Using UPET with PET-OMat-S, the substitution energy is calculated for one candidate at a time, to find which of 16 aluminium-doped crystals that contain carbon has a value of -0.967 eV, within 0.200 eV.

From previous calculations, the change in volume per atom is known for all of the candidates. These values are collected in the table.

| candidate | crystal structure | defect | change in volume (%) |
|---|---|---|---|
| NbSi3C4 | P3m1 | Al-doped, cell of 32 atoms | 1.22 |
| Si2GeSnC2 | P3m1 | Al-doped, cell of 24 atoms | 0.65 |
| SnC7 | P-43m | Al-doped, cell of 32 atoms | -2.90 |
| SiPbC2 | P-4m2 | Al-doped, cell of 32 atoms | -2.58 |
| MoSi2C3 | P3m1 | Al-doped, cell of 48 atoms | 0.63 |
| Si4SnC5 | R3m | Al-doped, cell of 40 atoms | 0.96 |
| MoSiC2 | P-4m2 | Al-doped, cell of 32 atoms | -0.35 |
| Si6Ge5C | Cm | Al-doped, cell of 36 atoms | 0.81 |
| SnC | wurtzite | Al-doped, cell of 36 atoms | -1.22 |
| TiSiC2 | R3m | Al-doped, −1% biaxial strain in the (0001) plane, cell of 64 atoms | 0.09 |
| TiSi4C5 | R3m | Al-doped, cell of 40 atoms | 0.84 |
| Si4GeC3 | P-43m | Al-doped, cell of 32 atoms | 0.71 |
| Si5SnC6 | Pm | Al-doped, cell of 24 atoms | 1.44 |
| Si7Ge2C | Cm | Al-doped, cell of 40 atoms | 0.31 |
| Si3SnC4 | P-43m | Al-doped, cell of 32 atoms | -1.78 |
| Si3C | P-4m2 | Al-doped, cell of 32 atoms | -0.30 |

Among aluminium-doped crystals that contain carbon, a larger change in volume per atom has mostly been found together with a higher substitution energy in earlier results, so this helped decide which candidate to try next.

1. Starting with Al-doped Si7Ge2C, the substitution energy comes out as 0.662 eV.
2. The value is too high. The next choice is therefore Al-doped SnC, which has a smaller change in volume per atom of -1.22 %, and its result is -0.979 eV.

With this value inside the tolerance, this crystal is the one that was looked for.